Which of 14 crystals that contain niobium comes to a density of states near the Fermi level of 1.001 states/eV per atom, give or take 0.030 states/eV per atom? To find out, LDA calculations in Quantum ESPRESSO 7.5 are run for one candidate at a time. For each candidate the volume per atom is already known from earlier calculations, and these values are collected in the following table.

| candidate | volume per atom (Å³) |
|---|---|
| NbIrRu2 (P4/mmm) | 14.131 |
| HfNb2CN2 (I4/mmm) | 10.821 |
| TiNbSi4 (F222) | 13.839 |
| NbTeSe (P-3m1) | 23.113 |
| Ca2TiNbO6 (P4/mmm) | 11.740 |
| NbCu2Ir (P4/mmm) | 13.349 |
| Nb4N3 (I4/mmm) | 11.460 |
| TiNbRu4 (F-43m) | 14.709 |
| Nb4VN5 (P-6m2) | 10.054 |
| NbN (zinc blende) | 12.933 |
| HfTiNbO6 (P3m1) | 9.752 |
| NbMo5 (Cmmm) | 15.352 |
| TiNbV2N4 (P3m1) | 10.551 |
| Ta4NbC5 (R-3m) | 10.767 |

Earlier results for crystals that contain niobium point to a tendency for the density of states near the Fermi level to be higher when the volume per atom is larger, and the search makes use of this. The crystal NbN comes first, and its density of states near the Fermi level turns out to be 0.660 states/eV per atom. The value is too low, which points to a larger volume per atom. The next choice, NbMo5 at 15.352 Å³, yields 0.527 states/eV per atom. The rule of thumb fails for NbMo5, whose result lies further from the target than before. Evidently the volume per atom is not the only factor, and the search proceeds. Since the result lies below the target, the next candidate should have a larger volume per atom. The crystal NbTeSe, with 23.113 Å³, gives 0.983 states/eV per atom. The value is close enough to the target of 1.001 states/eV per atom, so the search ends with this crystal.